### Dependence of the mean nearest-neighbour distance of ZrHf2TiO8 (Pm) on biaxial strain in the (001) plane

Calculations with PBEsol in Quantum ESPRESSO 7.5 are used to find the biaxial strain in the (001) plane at which ZrHf2TiO8 (Pm) has a mean nearest-neighbour distance of 2.031 Å, within 0.001 Å. Only the settings -3, -1.5, 0, +1.5 and +3 % are available for runs.

The initial calculation is performed at -1.5 % and yields 2.027 Å. The value falls short of the target. Since the direction is not known from a single run, a second run is made at -3 %, giving 2.031 Å. The target of 2.031 Å is thereby met within the tolerance. No further runs are needed.